We require a crystal, from 15 crystals of four elements, whose transverse speed of sound is 3.548 km/s (tolerance 0.100 km/s). Each candidate is calculated in turn with VASP 6.6.1 at the PBE level. The volume per atom of each candidate is known from earlier calculations and is listed below.

| candidate | volume per atom (Å³) |
|---|---|
| Ba2ScTaO6 (P4/mmm) | 14.430 |
| Zn5CdSeS5 (P3m1) | 21.679 |
| YSc2InN4 (P2/m) | 12.723 |
| ZrFePdSi2 (I-4m2) | 14.847 |
| BaCaZr2O6 (Fm-3m) | 14.659 |
| Hf2SiSnO8 (Pmmm) | 11.624 |
| ZnCdHgSe3 (P3m1) | 28.041 |
| Cs2AgAsCl6 (Fm-3m) | 29.460 |
| ScCuTeO (Pmm2) | 18.637 |
| KLi2AgF4 (I-4) | 14.181 |
| ZnCd2TeSe2 (P3m1) | 29.698 |
| Cs2LaAgCl6 (Fm-3m) | 34.058 |
| Sr2P2CCl2 (C2/m) | 27.628 |
| TaNbB2O8 (I-4m2) | 9.071 |
| ZnHg2Te2S (P3m1) | 31.119 |

The selection draws on earlier results for crystals of four elements, in which a larger volume per atom has mostly been accompanied by a lower transverse speed of sound. We began with ZnCd2TeSe2, which gives 1.788 km/s. This is below the target, so a crystal with a smaller volume per atom was chosen next: ZrFePdSi2, whose volume per atom is 14.847 Å³. It gives 3.579 km/s. This crystal meets the requirement, and no further candidates need checking.